The goal here is to find the strain along [010] under uniaxial stress at which Nb2W2As3P5 (Cm) has a uniaxial stress of -2.436 GPa, within 0.400 GPa. We answer this with r2SCAN, using VASP. You may choose only among -2, -1, +1 and +2 %, since no other settings can be run.

We start at +1 %. This gives 2.012 GPa. To correct a value that is too high, we use the fact that more stretching needs more tensile stress. This leads to -1 %, and the run gives -2.232 GPa. This meets the tolerance, and the search finishes.